This entry searches 11 crystals of space group R-3m for one with a formation energy of -0.7244 eV/atom, within 0.0400 eV/atom. Each candidate is calculated in turn with BEEF-vdW in VASP. Each candidate's mean atomic mass is already available, as listed here.

| candidate | mean atomic mass (u) |
|---|---|
| ScInTe2 | 103.7 |
| MgSn3C4N8 | 33.8 |
| ScAuTe2 | 124.3 |
| ScAuSe2 | 100.0 |
| ZnCdC2N4 | 32.2 |
| Al4CoIr2 | 78.8 |
| ZnCN2 | 26.4 |
| CdCN2 | 38.1 |
| ScAuO2 | 68.5 |
| Zr2AlB6 | 30.5 |
| MgZn3C4N8 | 23.8 |

For crystals of space group R-3m, earlier results point to a simple pattern: the mean atomic mass and the formation energy tend to move in opposite directions. A higher mean atomic mass mostly means a lower formation energy, and the choice follows from that.

The first candidate is MgZn3C4N8, and its formation energy comes out as -0.1905 eV/atom.

That is too high, so the next candidate has a higher mean atomic mass: CdCN2, with 38.1 u. It gives 0.0454 eV/atom.

This does not follow the rule of thumb: CdCN2 moves away from the target. Other factors besides the mean atomic mass play a part, so more candidates are tried. To bring the value down, a crystal with a higher mean atomic mass is needed. Al4CoIr2, with a mean atomic mass of 78.8 u, gives -0.7392 eV/atom.

This is the crystal that was being looked for, so the search ends here.